# HfPbSO2 (P4/mmm): finding the pressure that gives the wanted lattice parameter c

To find the pressure at which the lattice parameter c of HfPbSO2 (P4/mmm) comes to 5.12 Å (within 0.01 Å), I ran optB86b-vdW calculations in VASP. The available runs are at 0, 3, 6 and 12 GPa, and computing at any other setting was not possible.

I began at 6 GPa and got 5.01 Å. Here the physics helps: pressure usually shortens the lattice parameters. With the current value too low, the search moves to 0 GPa, giving 5.12 Å. That is within tolerance of the target, so the search stops here.